Which biaxial strain in the (100) plane gives SiO2 (Imma) the wanted maximum zone-centre phonon frequency without LO shift

The task for SiO2 (Imma) is to find the biaxial strain in the (100) plane that brings its maximum zone-centre phonon frequency without LO shift to 1161.8 cm⁻¹, within 3.0 cm⁻¹, using CHGNet 0.3.0 calculations in the chgnet package. Of all possible settings, only -0.8, 0, +0.8 and +1.6 % can be used in a run.

The search starts at 0 %, which gives 1211.4 cm⁻¹. The value lies above the target. Since one run cannot tell which direction helps, a second is made at +0.8 %, with 1191.0 cm⁻¹. A straight line through the last two runs reaches the target near +1.95 %. The nearest available setting is +1.6 %, which gives 1161.1 cm⁻¹. Close enough to 1161.8 cm⁻¹. Done after three runs.

Below is the full list of runs, kept in the order in which they were done.

| strain (%) | max. phonon at Γ, no LO shift (cm⁻¹) |
|---|---|
| 0 | 1211.4 |
| 0.8 | 1191.0 |
| 1.6 | 1161.1 |